A search is made among 10 crystals with the rock-salt structure for a longitudinal speed of sound of 10.9 km/s, within 0.2 km/s. One candidate at a time is calculated, with PET-MAD-S 1.6 in UPET.

The candidates and their volume per atom, taken from earlier calculations:

| candidate | volume per atom (Å³) |
|---|---|
| LaSe | 28.390 |
| CdTe | 28.220 |
| TiN | 9.538 |
| SnP | 21.369 |
| YP | 23.013 |
| GeTe | 26.637 |
| NiO | 8.692 |
| MgSe | 20.528 |
| NaBr | 26.325 |
| AlN | 8.235 |

Among crystals with the rock-salt structure, a larger volume per atom has mostly gone with a lower longitudinal speed of sound in earlier results. The choice is guided by this.

The search starts with CdTe, for which a longitudinal speed of sound of 3.5 km/s is obtained.

Below target, so the next candidate has a smaller volume per atom: AlN at 8.235 Å³, giving 11.0 km/s.

With this, a crystal matching the target of 10.9 km/s is identified. The search ends here.